Using PBEsol+D3(BJ) in VASP, I searched for the strain along [010] under uniaxial stress at which MgZnO2 (C2/m) has a band gap of 1.85 eV, within 0.01 eV. Before these runs, all structures were relaxed with r2SCAN. Keep in mind that calculations could only be done for 0, +1, +2 and +3 %.

The first run, at 0 %, gives 1.96 eV. With the first run at the end of the range already too high, the search could only move one way. Running +1 % gave 1.91 eV. The last two results, joined by a straight line, hit the target at roughly +2.2 %. So next is +2 %, giving 1.85 eV. That is within tolerance of the target, so the search stops here.

All runs in one place, in the order they were done:

| strain (%) | band gap (eV) |
|---|---|
| 0 | 1.96 |
| 1 | 1.91 |
| 2 | 1.85 |